The runs below search 11 crystals that contain sodium for one with a shear modulus of 23 GPa, within 1 GPa. Candidates are taken in turn, and each is calculated with PET-OMAD-S in UPET 0.3.1. Earlier calculations give the volume per atom of each candidate, and these values are listed in the following table.

| candidate | volume per atom (Å³) |
|---|---|
| Na6AsPSe4S4 (P1) | 22.625 |
| Na4MgAg (I422) | 28.973 |
| NaAgCl2 (Amm2) | 22.033 |
| NaTiS2 (R-3m) | 17.538 |
| Na2Cd3SeS3 (R3m) | 25.311 |
| NaAg4Sb2 (R-3m) | 21.942 |
| NaBe2Ge2 (P4/nmm) | 15.197 |
| NaMg2 (Cmcm) | 25.397 |
| Na4IF3 (Pm-3m) | 19.958 |
| NaLiSe (half-Heusler) | 22.173 |
| CsNa2 (P6_3/mmc) | 53.821 |

Since earlier results for crystals that contain sodium show that those with a larger volume per atom mostly have a lower shear modulus, the volume per atom served as a guide in choosing the next candidate.

A first calculation, for NaAgCl2, returns 7 GPa. Being below the target, this calls for a smaller volume per atom. The next candidate is therefore NaBe2Ge2, whose volume per atom of 15.197 Å³ leads to 39 GPa. The last two results, joined by a straight line, point to a volume per atom of about 18.615 Å³. Since NaTiS2 comes nearest among those left, with 17.538 Å³, it is calculated next and gives 39 GPa. Being above the target, this calls for a larger volume per atom. The next candidate is therefore NaAg4Sb2, whose volume per atom of 21.942 Å³ leads to 14 GPa. Drawing a straight line through the two most recent results places the target near a volume per atom of 20.357 Å³. The nearest remaining candidate is Na4IF3 (19.958 Å³), which yields 16 GPa. The search ended after five runs without a match. Taken together, the results so far and the rule that guided the search point to a crystal with a volume per atom between 17.538 Å³ and 19.958 Å³, but none of the untried candidates falls in that range. The closest result was that of Na4IF3, at 16 GPa.